The goal is a maximum zone-centre phonon frequency without LO shift of 417 cm⁻¹, with a tolerance of 20 cm⁻¹, among 17 crystals that contain niobium. We work through them one by one with GFN1-xTB calculations in tblite 0.8.0. We can start from what earlier calculations tell us, namely the volume per atom of each candidate:

```json
[
  {"candidate": "NbW3Se2S6 (P3m1)", "volume per atom (Å³)": 17.236},
  {"candidate": "NbRu3O8 (R-3)", "volume per atom (Å³)": 9.863},
  {"candidate": "NbW3SeS7 (P3m1)", "volume per atom (Å³)": 17.068},
  {"candidate": "NbMo3Se4S4 (P3m1)", "volume per atom (Å³)": 18.162},
  {"candidate": "NbRu3O8 (Cmmm)", "volume per atom (Å³)": 10.689},
  {"candidate": "NbSi3C4 (P-4m2)", "volume per atom (Å³)": 11.954},
  {"candidate": "NbW2MoS8 (P3m1)", "volume per atom (Å³)": 17.005},
  {"candidate": "NbSi3Ge2C2 (Cm)", "volume per atom (Å³)": 15.354},
  {"candidate": "NbMo3Se8 (Pmm2)", "volume per atom (Å³)": 19.227},
  {"candidate": "Ti2NbMoS8 (C2/m)", "volume per atom (Å³)": 17.462},
  {"candidate": "NbW2MoS8 (P-6m2)", "volume per atom (Å³)": 17.017},
  {"candidate": "NbWMo2Se8 (P3m1)", "volume per atom (Å³)": 19.020},
  {"candidate": "NbMoS4 (R3m)", "volume per atom (Å³)": 16.767},
  {"candidate": "NbW3S8 (P-6m2)", "volume per atom (Å³)": 16.929},
  {"candidate": "Nb2Mo2SeS7 (P3m1)", "volume per atom (Å³)": 17.206},
  {"candidate": "NbW2MoS8 (Pmm2)", "volume per atom (Å³)": 16.990},
  {"candidate": "TiNbS4 (Cmmm)", "volume per atom (Å³)": 18.635}
]
```

So for crystals that contain niobium, the earlier results suggest a rule: when the volume per atom is larger, the maximum zone-centre phonon frequency without LO shift is mostly lower. We use that to pick candidates.

1. We start with NbW3S8, and its maximum zone-centre phonon frequency without LO shift comes out at 446 cm⁻¹.
2. We're over the target, so the next candidate should have a larger volume per atom. Ti2NbMoS8 has 17.462 Å³, and it comes out at 338 cm⁻¹.
3. Since that's too low, we look for a smaller volume per atom. For NbW2MoS8 (Pmm2) the volume per atom is 16.990 Å³, and the result is 428 cm⁻¹.

That is within the tolerance, so this crystal is the one we were looking for, found after three runs.